### The mean nearest-neighbour distance of BaO2 (I4/mmm) as a function of the strain along [110] under uniaxial stress

For BaO2 (I4/mmm), the aim is a mean nearest-neighbour distance of 1.882 Å, within 0.001 Å, and the quantity to be varied is the strain along [110] under uniaxial stress. The calculations were carried out at the PBEsol level in VASP. Calculations are, however, available only at -1.5, 0, +1.5 and +3 %, so the answer must be drawn from these settings alone.

A first calculation at 0 % produces 1.878 Å.

As the value is below the target and the direction is not yet known, a second point is taken at -1.5 %, giving 1.881 Å.

This agrees with the target of 1.882 Å to within the tolerance, and the search ends after two runs.